**CoNiAu2Sn4 (P2/m): solving for the biaxial strain in the (100) plane that yields a given volume per atom**

Goal of this workflow: a volume per atom of 20.03 Å³ (within 0.04 Å³) for CoNiAu2Sn4 (P2/m), reached by adjusting the biaxial strain in the (100) plane. Each run is a PBEsol calculation in CP2K 2026.2. The set of settings that can be run is fixed to 0, +1, +2 and +3 %.

The first run, at 0 %, gives 19.77 Å³. So far the value is too low, and stretching a crystal usually gives it more volume. That points to +2 % as the next setting, and it gives 20.30 Å³. The last two results, joined by a straight line, point to about +1.0 %. Running at the nearest available setting, +1 %, gives 20.03 Å³. This is within the tolerance of the target, so the search stops here.